We search 10 films with (11-20) faces for an ionisation energy of 6.92 eV, within 0.07 eV, running HSE06@PBE in GPAW 26.7.0 for one candidate at a time. The crystal structures had been relaxed with PBE before these calculations.

Earlier calculations give the following values of band gap for the candidates:

```
candidate,crystal structure,film,band gap (eV)
Zn2SeS(11-20),P3m1,3.9 Å,3.9
GaInN2(11-20),R3m,6.8 Å,1.6
AlH3(11-20),R-3c,6.7 Å,3.3
Ca2Zn2SeS3(11-20),P3m1,8.3 Å,3.3
MgBeO2(11-20),P3m1,6.1 Å,5.1
YAlO3(11-20),R-3c,10.6 Å,5.6
SrMoGeO6(11-20),P312,10.3 Å,4.1
KYS2(11-20),R-3m,4.1 Å,4.1
GaAlP2(11-20),R3m,9.7 Å,1.7
MgZn3Se2S2(11-20),P3m1,10.0 Å,3.1
```

The choice is guided by earlier results for films with (11-20) faces, where a larger band gap mostly went along with a higher ionisation energy. For GaInN2(11-20), the first crystal calculated, the ionisation energy is 6.17 eV. The result is below the target, which points to a crystal with a larger band gap. For MgZn3Se2S2(11-20), with a band gap of 3.1 eV, the value obtained is 6.56 eV. That's too low, so next is a crystal with a larger band gap: Zn2SeS(11-20), at 3.9 eV. It gives 6.95 eV. That matches the target within the tolerance. This crystal is the one we were looking for.